A screen of crystals of space group P3m1 by longitudinal speed of sound

We look for a crystal with a longitudinal speed of sound of 4.9 km/s, allowing 0.2 km/s, among 9 crystals of space group P3m1. One candidate at a time is calculated with PET-MAD-S 1.6 in UPET 0.3.1.

The mean atomic mass of each candidate is already known and is listed in the table below.

| candidate | mean atomic mass (u) |
|---|---|
| Al2In4As3N3 | 65.00 |
| ZnCdTe2 | 108.25 |
| Si4GeC | 32.83 |
| Y2MgAg2Sn | 89.43 |
| AlGa3Sb2P2 | 67.70 |
| GeSn2Pb3 | 155.27 |
| Sc3Al2InN6 | 32.31 |
| Cd6TeSeS4 | 84.11 |
| NaAgBr2 | 72.67 |

To choose among the candidates, we use what earlier results for crystals of space group P3m1 show: a higher mean atomic mass mostly comes with a lower longitudinal speed of sound.

The search starts with Si4GeC, which gives 7.7 km/s. That is too high, so the next candidate has a higher mean atomic mass: Y2MgAg2Sn, with 89.43 u. It gives 4.0 km/s. A straight line through the last two results puts the target at a mean atomic mass of about 75.66 u. Of the candidates left, NaAgBr2 comes nearest (72.67 u), and it gives 3.2 km/s. The rule of thumb fails for NaAgBr2, whose result lies further from the target. Something besides the mean atomic mass plays a part, and the search continues. Since the result lies below the target, we turn to a crystal with a lower mean atomic mass. This is Al2In4As3N3, at 65.00 u, and it gives 4.8 km/s. This is close enough to 4.9 km/s, so this crystal is the answer to the search.